Finding the strain along [001] under uniaxial stress that gives Si2GeO6 (C222) a target minimum direct gap

Target: a minimum direct gap of 4.46 eV for Si2GeO6 (C222), within 0.01 eV. Setting varied: strain along [001] under uniaxial stress. Each run is calculated with PBE in VASP 6.6.1. The workflow accepts -0.8, 0, +0.8 and +1.6 % as settings and no others.

The initial run is made at 0 % and gives 4.53 eV.

Too high, but a single run cannot show which way to move. The second run, at -0.8 %, yields 4.56 eV.

The linear estimate from the last two runs is about +1.87 %. The run at +1.6 %, the closest available setting, gives 4.46 eV.

With this result inside the tolerance, the workflow finishes after three runs.